This page records a search among 10 sheets that contain iodine for an electron affinity of 1.401 eV (tolerance 0.060 eV). Each candidate was calculated individually with r2SCAN+rVV10 as implemented in VASP. All calculations start from structures relaxed with PBE+D3(BJ). Earlier calculations provide the band gap for every candidate, as given in the following table.

| candidate | form | band gap (eV) |
|---|---|---|
| AuI | 3 layers | 1.6 |
| Li4I2O | 3 layers | 4.9 |
| InAgI4 | 2 layers | 0.8 |
| CdI2 | 2 layers | 2.7 |
| BiI3 | 3 layers | 2.7 |
| SbI3 | 3 layers | 2.3 |
| SbAsI6 | 2 layers | 2.2 |
| CrI2 | single layer | 0.5 |
| BiIO | 3 layers | 1.9 |
| SnPbI6 | single layer | 1.0 |

For sheets that contain iodine, earlier results indicate that the electron affinity is mostly smaller where the band gap is larger. The choice of candidates follows this tendency.

1. The value obtained for CrI2, the starting candidate, is 4.342 eV.
2. To lower the result, a candidate with a larger band gap is needed. Li4I2O, at 4.9 eV, gives 1.391 eV.

This is the crystal that was looked for, and the search concludes after two runs.